**Finding the biaxial strain in the (0001) plane that gives Hf5Se4S6 (P3m1) a wanted mean nearest-neighbour distance**

At which biaxial strain in the (0001) plane does the mean nearest-neighbour distance of Hf5Se4S6 (P3m1) reach 2.591 Å, within 0.001 Å? We answer this with PBE+D3(BJ) calculations in GPAW. The choice is limited to -2, -1, 0, +1 and +2 %, the only settings at which runs can be made.

The first run, at 0 %, gives 2.584 Å.

The value is too low. Since stretching a crystal usually moves its atoms apart, the next setting to try is +1 %, which gives 2.591 Å. That is close enough to the target of 2.591 Å, and we are done after two runs.